**Search among crystals that contain fluorine for a target band gap**

Calculations with PBE0@PBE in GPAW 26.7.0 were made, one candidate at a time, to find which of 12 crystals that contain fluorine had a band gap of 5.7 eV within 0.3 eV. The crystal structures had been relaxed with r2SCAN beforehand.

The table below lists the known mean atomic mass of each candidate.

```
candidate         structure  mean atomic mass (u)
CaF2                   Pnma                 26.02
CsCaF3     cubic perovskite                 46.00
AgAuF4               I4/mcm                 63.47
NaBiF6                  R-3                 43.24
K3SeO4F              I4/mcm                 31.03
Cs2RbBiF6             Fm-3m                 67.43
Tl3GeF7              P4/mbm                 74.43
K2NaAlF6              Fm-3m                 24.22
KIn2MoF6              Fm-3m                 47.87
SrBrF                P4/nmm                 62.17
RbCaF3     cubic perovskite                 36.51
KInAg2F6              Fm-3m                 48.36
```

Among crystals that contain fluorine, earlier results had shown that the band gap was mostly smaller where the mean atomic mass was higher. The candidates were picked with this in mind.

1. SrBrF came first and gave a band gap of 7.1 eV.
2. The result was too high. Next came Tl3GeF7, with a higher mean atomic mass of 74.43 u, which gave 5.5 eV.

This crystal met the target within the tolerance, so the search ended here.